Here the question is which of 10 crystals of 5 elements has a Debye temperature of 198 K, within 10 K. To answer it, I calculate the Debye temperature with SevenNet-0 in SevenNet, one crystal at a time.

The following table lists the volume per atom for every candidate, as known from earlier calculations.

| candidate | volume per atom (Å³) |
|---|---|
| NaLi2Lu3Rh3Sb3 (Imm2) | 18.38 |
| NaLiCuW2O8 (P1) | 12.06 |
| Hf2TiSnC2O2 (Pm) | 14.51 |
| MnCu4HgGe2Te8 (Amm2) | 28.91 |
| HfSiGeSnO8 (P2) | 10.49 |
| HfTiSiGeO8 (Imm2) | 10.26 |
| Li4Mg2Sn2SeS7 (P1) | 23.32 |
| Co2Cu2AgAuSn2 (Pmmm) | 15.53 |
| LiTaNbAgO6 (C2) | 13.65 |
| Al3GaIn2P2N4 (P1) | 15.27 |

Earlier results for crystals of 5 elements show that those with a larger volume per atom mostly have a lower Debye temperature. I use this to guide my choice. I begin the search with NaLi2Lu3Rh3Sb3 and obtain a Debye temperature of 179 K. That is too low, so I turn to a crystal with a smaller volume per atom: Co2Cu2AgAuSn2, whose volume per atom is 15.53 Å³. It gives 204 K. So this is the crystal the search was after, and I stop here.